### Films with (100) faces that contain tin screened by surface energy

We search 14 films with (100) faces that contain tin for a crystal whose surface energy is 0.77 J/m² to within 0.03 J/m². Each candidate is calculated separately with r2SCAN, using the unnamed plane-wave code.

The table below gives the mean nearest-neighbour distance for each candidate, taken from earlier calculations.

\begin{tabular}{lrrr}
\hline
candidate & crystal structure & film & mean nearest-neighbour distance (Å) \\
\hline
Zn2GeSnAs4(100) & I-4 & 11.5 Å & 2.447 \\
Cu2SnTe3(100) & Imm2 & 4.3 Å & 2.550 \\
RuSn2(100) & I4/mcm & 12.7 Å & 2.691 \\
Ti2NiSn(100) & Ama2 & 6.8 Å & 2.568 \\
CuAg2Sn(100) & Pmn2\_1 & 6.9 Å & 2.788 \\
LaGeSn(100) & I-4m2 & 8.7 Å & 2.822 \\
SnPb2Se3(100) & Immm & 4.3 Å & 2.778 \\
AuSn2(100) & Pbca & 3.5 Å & 2.705 \\
Ba2SnPbO6(100) & I4/m & 11.8 Å & 2.165 \\
BeAg2SnS4(100) & I-4 & 11.3 Å & 2.222 \\
HfSnO4(100) & Cmmm & 6.8 Å & 1.996 \\
MgSn2Pb2Se5(100) & Imm2 & 8.3 Å & 2.718 \\
BeCdSn2P4(100) & I-4 & 14.2 Å & 2.319 \\
AuSn4(100) & Ccce & 9.8 Å & 2.779 \\
\hline
\end{tabular}

Earlier results for films with (100) faces that contain tin show that those with a larger mean nearest-neighbour distance mostly have a lower surface energy, and we use this to guide the choice.

The search begins with Cu2SnTe3(100), for which the surface energy is 0.31 J/m². Because the last result is too low, the next choice is BeAg2SnS4(100), a crystal with a smaller mean nearest-neighbour distance (2.222 Å). It gives 0.78 J/m². The result is within the tolerance, so this is the crystal we were looking for.